My question here is which of 12 crystals of space group I-42m reaches a maximum zone-centre phonon frequency without LO shift of 241.1 cm⁻¹, with a tolerance of 20.0 cm⁻¹. I answered it by calculating candidates one after another with r2SCAN in the unnamed code. I begin with the mean nearest-neighbour distance of the candidates, known from earlier calculations and given in the table below.

| candidate | mean nearest-neighbour distance (Å) |
|---|---|
| Zr2TiSnO8 | 1.981 |
| K3NbO8 | 1.831 |
| TiCu2HgTe4 | 2.624 |
| GaCd2AgSe4 | 2.509 |
| Zr2HfTiO8 | 1.980 |
| ScAl2BiO6 | 1.965 |
| CdCu2SnSe4 | 2.471 |
| ZnCu2PbSe4 | 2.456 |
| KMg2InS4 | 2.537 |
| BaCaTi2O6 | 2.100 |
| Cu3SbSe4 | 2.426 |
| CdCu2GeSe4 | 2.440 |

In earlier results for crystals of space group I-42m, the mean nearest-neighbour distance and the maximum zone-centre phonon frequency without LO shift have mostly moved in opposite directions, a larger mean nearest-neighbour distance going with a lower maximum zone-centre phonon frequency without LO shift. I follow this trend in picking the next candidate.

1. For ScAl2BiO6, the first candidate, I obtain 780.7 cm⁻¹.
2. As the value is too high, I went on to GaCd2AgSe4, whose mean nearest-neighbour distance of 2.509 Å is larger. The calculation gives 236.0 cm⁻¹.

The search is over: this is the crystal that meets the target of 241.1 cm⁻¹.